A computational search of crystals of space group P3m1 for a specified minimum direct gap

Using PBE0 in VASP, we calculate the minimum direct gap of 11 crystals of space group P3m1 in sequence until one reaches 1.1 eV within 0.1 eV. Before the calculations, each crystal structure was relaxed with PBE+D3(BJ).

Known values of mean atomic mass for the candidates are as follows.

| candidate | mean atomic mass (u) |
|---|---|
| Zn3In2Te6 | 108 |
| In8Te2Se3S3 | 94 |
| GaTlTeSe | 120 |
| ZrSnSe3S | 80 |
| ZrHf2Se2S4 | 82 |
| Ga3InTeSe3 | 86 |
| Al4Te2SeS | 59 |
| Hf2TiSe3S3 | 82 |
| HfTiSn3Se5S5 | 76 |
| GaIn3Te4 | 116 |
| W3MoSe2S6 | 83 |

Among crystals of space group P3m1, previous calculations indicate that those with a higher mean atomic mass tend to have a smaller minimum direct gap. The search uses this trend.

The search begins with In8Te2Se3S3. Its calculated minimum direct gap is 1.5 eV.

Since the value lies above the target, we choose Zn3In2Te6, a crystal with a higher mean atomic mass (108 u). It returns 1.1 eV.

No further candidates need to be examined, since this crystal meets the tolerance.